Identification of a crystal with a target surface energy among films that contain gallium

Which of 14 films that contain gallium has a surface energy of 0.90 J/m², within 0.04 J/m², was determined by calculating the surface energy of the candidates one by one with PET-OMat-S+D3(BJ) in UPET.

Below, the mean nearest-neighbour distance known from earlier calculations is tabulated for each of the candidates.

| candidate | crystal structure | film | mean nearest-neighbour distance (Å) |
|---|---|---|---|
| AlGaIn3As5(010) | Cm | 6.3 Å | 2.527 |
| AlGaO3(11-20) | R-3 | 4.9 Å | 1.842 |
| AlGaB2N4(010) | Cm | 5.7 Å | 1.586 |
| Ga2In3P5(100) | C2 | 9.0 Å | 2.436 |
| AlGa2As2N(100) | I-4m2 | 7.6 Å | 2.193 |
| GaAlAs2(110) | I-42d | 14.0 Å | 2.446 |
| SrAlGaSe4(101) | P4/nbm | 12.0 Å | 2.478 |
| Ga3SbAsP(100) | Imm2 | 8.1 Å | 2.444 |
| Al2GaAsP2(11-20) | P3m1 | 5.9 Å | 2.360 |
| Al2Ga3P5(11-20) | R3m | 5.8 Å | 2.339 |
| GaInN2(010) | Pmc2_1 | 5.8 Å | 1.967 |
| Ga2O3(100) | C2/m | 12.1 Å | 1.880 |
| GaInAsP(010) | Cm | 10.3 Å | 2.441 |
| GaP(110) | zinc blende | 11.7 Å | 2.342 |

Among films that contain gallium, a larger mean nearest-neighbour distance has been found in earlier results to go mostly with a lower surface energy, and the selection was guided accordingly. For Al2Ga3P5(11-20), the first candidate, the surface energy was calculated as 1.12 J/m². The result lay above the target. Accordingly, a candidate with a larger mean nearest-neighbour distance was selected, namely SrAlGaSe4(101) (2.478 Å), which gave 0.73 J/m². According to a linear estimate, the target corresponded to a mean nearest-neighbour distance of about 2.417 Å. The next candidate was Ga2In3P5(100) (2.436 Å), which gave 1.17 J/m². As the value was too high, GaAlAs2(110) was taken next because of its larger mean nearest-neighbour distance of 2.446 Å. A value of 0.89 J/m² was obtained. Agreement within the tolerance was thereby obtained, and the search among the crystals was ended after four runs.